The target is a lattice parameter a of 3.943 Å for NaAlSi (P4/nmm), with a tolerance of 0.006 Å. The pressure is varied, and each setting is calculated with LDA in GPAW 26.7.0. Only the values 0, 2, 4 and 6 GPa can be sampled in the calculations.

At 0 GPa, the first run gives 4.065 Å. The last value was too high. It is known that pressure usually shortens the lattice parameters. This points to 2 GPa as the next setting. The run gave 4.019 Å. A linear estimate from the last two runs puts the target near 5.3 GPa. The closest setting is 6 GPa. It gives 3.942 Å. This value is close enough to the target. The search is complete after three runs.